The question is which pressure brings the density of states near the Fermi level of ReMoSeS3 (P3m1) to 0.56 states/eV per atom, within 0.01 states/eV per atom. Calculations with LDA in PySCF answer it. Structure relaxation used a different method: rev-vdW-DF2. Runs are possible only at 0, 2, 4 and 6 GPa.

At 0 GPa, the first result is 0.62 states/eV per atom. The first setting lay at the edge of the range. The resulting value was too high. The search could only continue in one direction. It continued with 2 GPa. The value there is 0.61 states/eV per atom. The result moved toward the target but did not reach it. A further step, to 4 GPa, gives 0.57 states/eV per atom. This meets the target of 0.56 states/eV per atom within the tolerance. The search stops after three runs.